**Finding the biaxial strain in the (001) plane that gives NiPtSi2 (P2_1) a chosen volume per atom**

Using SIESTA 5.4.2 with PBE, we search for the biaxial strain in the (001) plane at which NiPtSi2 (P2_1) reaches a volume per atom of 13.953 Å³, within 0.020 Å³. Calculations are available only at the following settings: 0, +1, +2 and +3 %.

A first run at 0 % yields 13.906 Å³. The value so far is too low. Since stretching a crystal usually gives it more volume, the next setting should lie on the side this indicates, so we try +1 %. It gives 13.986 Å³. The search ends without a matching setting. Between 0 % and +1 %, which lie next to each other, the result passes through 13.953 Å³, but neither of them comes within the tolerance. Of the two, +1 % is closer, with 13.986 Å³. Interpolating linearly, the target would be reached at about +0.6 %.